### Finding the biaxial strain in the (110) plane that gives LuNi2B2C (I4/mmm) a chosen mean nearest-neighbour distance

The question here is at which biaxial strain in the (110) plane the mean nearest-neighbour distance of LuNi2B2C (I4/mmm) reaches 1.834 Å, to within 0.001 Å. We answer it with PBEsol calculations in VASP. We can run calculations at 0, +1.2, +2.4 and +3.6 % and at no other settings.

We start at +1.2 %, which gives 1.841 Å.

The value so far is too high. Since stretching a crystal usually moves its atoms apart, the next run moves to 0 %, which gives 1.834 Å.

That is within the tolerance, and the search is complete.